Finding the biaxial strain in the (010) plane that gives AlGaAsP (Pmm2) a wanted volume per atom

Question: at what biaxial strain in the (010) plane is the volume per atom of AlGaAsP (Pmm2) equal to 20.82 Å³, within 0.08 Å³? Method: r2SCAN calculations with the unnamed plane-wave code. The choice is limited to -2.4, -1.2, 0, +1.2 and +2.4 %, the only settings at which runs can be made.

We start at 0 % and get 21.56 Å³. The current value is too high. Since stretching a crystal usually gives it more volume, we choose -2.4 %, and the result is 20.84 Å³. This is within the tolerance, so the search stops here.